Target: an electron affinity of 3.315 eV ± 0.070 eV, among 9 films with (100) faces. Each electron affinity is calculated individually with HSE06 in VASP 6.6.1. Structures come from an earlier relaxation with PBEsol.

Known values of band gap from earlier calculations are collected here for all candidates.

| candidate | crystal structure | film | band gap (eV) |
|---|---|---|---|
| Hg5TeSe4(100) | I-4m2 | 8.8 Å | 1.160 |
| BaCdAsF(100) | P4/nmm | 13.1 Å | 1.667 |
| LiSbTe2(100) | P-42_1m | 7.3 Å | 1.291 |
| Al3As2P(100) | I-4m2 | 5.9 Å | 0.912 |
| Si3GeSn2(100) | Imm2 | 8.2 Å, H-capped | 1.567 |
| Sn5S2O8(100) | – | 12 Å, S at the surface | 0.662 |
| SiGe(100) | I-4m2 | 7.9 Å, H-capped | 1.840 |
| Sc2GeTe3Se(100) | Imm2 | 8.6 Å | 0.988 |
| BaTe3(100) | P-42_1m | 7.9 Å | 1.727 |

In earlier results for films with (100) faces, the electron affinity is mostly smaller where the band gap is larger. The search relies on this within these crystals.

1. We start with Hg5TeSe4(100). Its electron affinity comes out as 4.436 eV.
2. Above the target, so the search turns to a larger band gap. Si3GeSn2(100), at 1.567 eV, yields 3.313 eV.

This is the crystal the search was looking for.